Task: find the share of Ga replaced by Al at which the density of Li2GaRh (F-43m) reaches 4.8 g/cm³ within 0.1 g/cm³, using r2SCAN calculations in VASP. Runs can be made at 0, 25, 50, 75 and 100 % only.

First, at 0 %, the result is 5.9 g/cm³. Since the first run, at an end setting, already gave a value that is too high, only one side is left. Next: 25 %, giving 5.6 g/cm³.

A straight line through the last two runs reaches the target near 92 %. The nearest available setting, 100 %, gives 4.5 g/cm³. Drawing a straight line through the last two results gives roughly 80 %. The closest setting, 75 %, yields 4.9 g/cm³. This matches 4.8 g/cm³ within the tolerance. The search ends after four runs.